Finding the share of P replaced by N that gives GaP (R-3m) the volume per atom we want

For GaP (R-3m), we look for the share of P replaced by N that brings the volume per atom to 11.620 Å³, within 0.400 Å³. Each run uses PET-OMAD-S in UPET 0.3.1. The runs are limited to 0, 25, 50, 75 and 100 %, and nothing in between.

At 0 %, our first calculation gives 20.111 Å³. Starting at an end of the range, we get a value that is too high. That leaves one direction to search in. 50 % comes next and gives 15.507 Å³. Fitting a straight line to the last two results, we land at roughly 92 %. The closest setting is 100 %, and there we get 11.880 Å³. Close enough: the result sits within the tolerance, so the search ends here.